Finding the pressure that gives HfSiO4 (I4_1/amd) the lattice parameter c we want

Our goal here is a lattice parameter c of 6.0049 Å for HfSiO4 (I4_1/amd), within 0.0040 Å. We vary the pressure and calculate each setting with PBE in GPAW. The settings we can actually compute are 0, 3, 6 and 12 GPa, and that is the full list.

The first run, at 12 GPa, gives 5.9542 Å. Right now we are too low. Here the physics helps: pressure usually shortens the lattice parameters. That points us to 6 GPa, which gives 5.9893 Å. Fitting a straight line to the last two results, we land at roughly 3.3 GPa. The closest setting is 3 GPa, and there we get 6.0073 Å. We now hit 6.0049 Å within the tolerance, which finishes the search after three runs.

Below, the runs appear in the order we made them, each one as described above.

| pressure (GPa) | c (Å) |
|---|---|
| 12 | 5.9542 |
| 6 | 5.9893 |
| 3 | 6.0073 |